### Search over pressure for a target volume per atom in TaNb3As2N2 (Cm)

This search fixes the pressure for which TaNb3As2N2 (Cm) reaches a volume per atom of 14.040 Å³, give or take 0.010 Å³. Calculations: PET-OMat-S, UPET. The only settings we can calculate are 0, 1.5, 3 and 4.5 GPa.

The run at 1.5 GPa gives 14.237 Å³. The value so far is too high. Since pressure lowers the volume per atom, the next run moves to 4.5 GPa, which gives 14.047 Å³. That is within the tolerance. The search takes two runs in total.